The question addressed here is what share of S replaced by O gives SnS2 (Fd-3m) a mean nearest-neighbour distance of 2.242 Å, within 0.020 Å. It is answered by a sequence of HSE06 calculations in VASP. Calculations are available only at the following settings: 0, 12.5, 50, 75 and 100 %.

The initial setting is 75 %, and the corresponding result is 2.169 Å. The result lies below the target. To establish the direction of the trend, a second run is performed at 12.5 %, with the result 2.419 Å. Linear estimation from the two latest results suggests a setting of about 57 %. The nearest one available, 50 %, returns 2.240 Å. With this result inside the tolerance, the search is complete after three runs.

Each of the preceding runs appears below, listed in the order of calculation.

```
share replaced (%),mean nearest-neighbour distance (Å)
75,2.169
12.5,2.419
50,2.240
```